**Search over thickness of a film with (110) faces for a given mean nearest-neighbour distance of TiNiGe (half-Heusler)**

At which thickness of a film with (110) faces does the mean nearest-neighbour distance of TiNiGe (half-Heusler) come to 2.382 Å, within 0.001 Å? Calculations with MACE-MPA-0 in MACE are used to answer this. No runs can be made at settings other than 5.9, 7.9, 9.9 and 11.9 Å.

The search begins at 11.9 Å, which gives 2.392 Å.
The first run used the setting at one end of the range. Its value was too high. Only settings on one side are left, so 7.9 Å is next. It gives 2.379 Å.
Runs at 7.9 Å and 11.9 Å lie on either side of the target, so 9.9 Å is tried in between, giving 2.382 Å.
This is within the tolerance, and the search ends here.